# Matching a given work function among films with (100) faces

Among 9 films with (100) faces, the one with a work function of 4.153 eV, within 0.080 eV, is sought. Candidates are calculated one after another with PBEsol, using VASP 6.6.1. The mean nearest-neighbour distance of each candidate, known from earlier calculations, is listed in the following table.

\begin{tabular}{lrrr}
\hline
candidate & crystal structure & film & mean nearest-neighbour distance (Å) \\
\hline
CoReB(100) & Pnma & 11.1 Å & 2.1284 \\
Ta2WMo2(100) & C2/m & 19.4 Å & 2.6715 \\
NaZnSb(100) & – & 11 Å, Na at the surface & 2.8218 \\
TaW(100) & Cmmm & 6.4 Å & 2.6443 \\
Ir3RuO8(100) & Cmmm & 9.5 Å & 1.9471 \\
ScNbSi2(100) & Pmn2\_1 & 5.5 Å & 2.5031 \\
CrO2(100) & P4\_2/mnm & 4.4 Å & 1.7805 \\
Ti2VMoN2(100) & Imm2 & 6.0 Å & 1.9634 \\
Zn2Al16In3(100) & – & 14 Å, Zn at the surface & 2.7672 \\
\hline
\end{tabular}

The choice was guided by a trend found in earlier results for films with (100) faces: where the mean nearest-neighbour distance is larger, the work function is mostly smaller.

Ir3RuO8(100) is calculated first and gives 5.909 eV. The result lies above the target, so Ta2WMo2(100), whose mean nearest-neighbour distance is larger at 2.6715 Å, is calculated next. It yields 4.063 eV. A linear estimate based on the two most recent results suggests a mean nearest-neighbour distance near 2.6362 Å. Calculated next is TaW(100), the nearest remaining at 2.6443 Å, giving 4.134 eV. Its value lies within the tolerance, and it is thus the crystal sought.